Control of the minimum direct gap of MgZnO2 (R-3m) through the biaxial strain in the (0001) plane

We sought the biaxial strain in the (0001) plane at which the minimum direct gap of MgZnO2 (R-3m) reaches 3.08 eV, within 0.01 eV. The minimum direct gap was calculated with vdW-DF-cx in Quantum ESPRESSO. We took the structures from earlier relaxations with PBEsol. Only -4.5, -3, -1.5 and 0 % are available as settings for the runs.

Starting at 0 %, we obtain 2.99 eV.
An extreme setting was tried first. It gave a value that was too low, which left settings on one side only. The second run, with −3 %, gave 3.15 eV.
A straight line through the last two runs reaches the target at about −1.7 %. The nearest available setting is −1.5 %, which gives 3.08 eV.
This lies within the tolerance, which ends the search after three runs.